This study seeks the share of Li replaced by Cu that brings the Young's modulus of Li (fcc) to 30.20 GPa, within 7.00 GPa, by means of PBEsol calculations with VASP. In the present work, only the settings 0, 25, 75 and 100 % were accessible to calculation.

We begin at 0 %, which gives 14.44 GPa.

A result that is too low at the outermost setting leaves only one direction open. The subsequent run therefore used 75 %, for which the value was 115.88 GPa.

The target is located between the runs at 0 % and 75 %. Accordingly, 25 % is tried next and gives 32.33 GPa.

This value lies within the tolerance, and the search therefore ends after three runs.

From the interpolated results, exactly 30.20 GPa corresponds to a setting of about 22.0 %.